Among 13 crystals of space group P-4m2, we look for one whose band gap is 1.9 eV, to within 0.1 eV. Each candidate is calculated in turn with PBE, using VASP 6.6.1.

Earlier calculations give the formation energy of every candidate. These values are collected in the following table.

```
candidate,formation energy (eV/atom)
SrPdPt,-0.74
Mn3IrN,-0.33
MgCdTe2,-0.66
Cs2Ge2Br3Cl3,-1.26
ZrTiO4,-3.12
AlInB2Sb4,0.34
Ga2SbP,-0.21
HfTi2NbO8,-2.93
Cd2SeS,-0.62
Zn2TeS,-0.57
B2SbAs,0.24
HfSn3O8,-1.99
ScNbO4,-2.96
```

The choice is guided by what earlier results show for crystals of space group P-4m2: a higher formation energy usually comes with a smaller band gap.

1. First we calculate AlInB2Sb4, which gives 0.0 eV.
2. This is too low, so the next candidate should have a lower formation energy: HfTi2NbO8, with a formation energy of −2.93 eV/atom. It gives 0.0 eV.
3. The value falls short, so we pick ZrTiO4, whose formation energy is lower at −3.12 eV/atom. It yields 2.4 eV.
4. Since the value is too high, the next candidate is ScNbO4, with a higher formation energy of −2.96 eV/atom. Its result is 1.9 eV.

The result meets the target of 1.9 eV within the tolerance, and this crystal is the one sought.